Searching crystals that contain carbon for a set elastic constant C44

Which of 10 crystals that contain carbon had an elastic constant C44 of 82 GPa, within 5 GPa? We calculated one candidate after another with PET-OMat-S in UPET 0.3.1. Earlier calculations had given the formation energy for every candidate, as listed below.

| candidate | structure | formation energy (eV/atom) |
|---|---|---|
| Na4Ca2CS2 | P4/mmm | −0.26 |
| Si12SnC3 | P3m1 | 0.28 |
| Zr2CrCN2 | P-3m1 | −1.05 |
| Zr3HfAl2C2 | P3m1 | −0.71 |
| HfCrAlC | P6_3mc | −0.40 |
| Zr2Si3C5 | P3m1 | −0.07 |
| Ti2MoCN2 | I4mm | −1.02 |
| LaC2 | I4/mmm | −0.24 |
| VAlSiC | R3m | −0.18 |
| ZrNb5CN5 | P3m1 | −1.06 |

In earlier results for crystals that contain carbon, the elastic constant C44 was mostly lower when the formation energy was higher. The candidates were chosen with this in mind. The elastic constant C44 of LaC2, the first candidate, was 8 GPa. Since the result was too low, we chose Ti2MoCN2, with a lower formation energy of −1.02 eV/atom. It gave 111 GPa. The linear estimate pointed to a formation energy of about −0.80 eV/atom. Among the remaining candidates, Zr3HfAl2C2 was nearest with −0.71 eV/atom, and it gave 84 GPa. The target of 82 GPa was met by Zr3HfAl2C2, which gave 84 GPa.